### Finding the right strain along [001] under uniaxial stress for a chosen volume per atom in Sb2S3 (Pnma)

We look for the strain along [001] under uniaxial stress that gives Sb2S3 (Pnma) a volume per atom of 25.60 Å³, within 0.02 Å³. Each run is an rVV10 calculation in the unnamed code. Runs were possible at a fixed set of settings only. These were -1, 0, +1 and +2 %.

The first run is at +2 %. It gives 25.70 Å³.

It is known that stretching a crystal usually gives it more volume. With the value too high, the search turns to 0 %. The result there is 25.48 Å³.

A straight line through the last two runs hits the target at about +1.1 %. The nearest available setting is +1 %. It gives 25.59 Å³.

This is close enough to the target of 25.60 Å³. The search stops after three runs.

Here are all the runs from this search, in the order they were carried out.

| strain (%) | volume per atom (Å³) |
|---|---|
| 2 | 25.70 |
| 0 | 25.48 |
| 1 | 25.59 |